At which biaxial strain in the (0001) plane does the birefringence of LaBr3 (P6_3/m) reach 0.100, within 0.001? PBEsol calculations in VASP answer this. The accessible settings are limited to -2.4, -1.2, 0, +1.2 and +2.4 %.

Run one, at 0 %: 0.104.

This is too high, and a single run does not show which way to go. A second run at −1.2 % gives 0.100.

This is within the tolerance, so the search ends.